Exercise: find the pressure for which the elastic constant C33 of ZnO (wurtzite) equals 241 GPa to within 2 GPa. We use PBEsol, as implemented in Quantum ESPRESSO. The calculations are limited to the settings 0, 4, 8 and 12 GPa.

A first calculation at 0 GPa yields 216 GPa. A first result below the target at the outermost setting leaves only one direction open. The search therefore turns to 4 GPa and finds 229 GPa. A straight line through the last two runs reaches the target at about 7.7 GPa. The nearest available setting is 8 GPa. It gives 241 GPa. The result agrees with the target 241 GPa within the tolerance. We stop after three runs.